## Searching crystals of space group I4/mmm for a target density

Among 12 crystals of space group I4/mmm, one with a density of 11.7 g/cm³ is sought, within 0.4 g/cm³. The candidates are calculated one by one with rSCAN in VASP.

For every candidate, the mean atomic mass is already available. The list follows.

| candidate | mean atomic mass (u) |
|---|---|
| W2Mo | 154.54 |
| LaNi2Si2 | 62.49 |
| CaPd2As2 | 80.55 |
| TiW2 | 138.52 |
| VAl3 | 32.97 |
| La2Bi | 162.27 |
| Al3In | 48.94 |
| Hf2Ti3N5 | 57.06 |
| HfNi2Si2 | 70.41 |
| CaC2 | 21.37 |
| ZrTa2C3 | 81.53 |
| MnAu2 | 149.63 |

Candidates are chosen with one trend in mind. In earlier results for crystals of space group I4/mmm, those with a higher mean atomic mass mostly show a higher density. The first candidate is CaC2. Its density comes out as 2.2 g/cm³. This is too low. So a crystal with a higher mean atomic mass is next: MnAu2, with 149.63 u. It gives 14.8 g/cm³. This is too high. So a crystal with a lower mean atomic mass is next: TiW2, with 138.52 u. It gives 14.6 g/cm³. This lies above the target. Next is ZrTa2C3, whose mean atomic mass is lower, at 81.53 u. Its result is 11.6 g/cm³. This matches the target of 11.7 g/cm³ within the tolerance. The search ends with this crystal.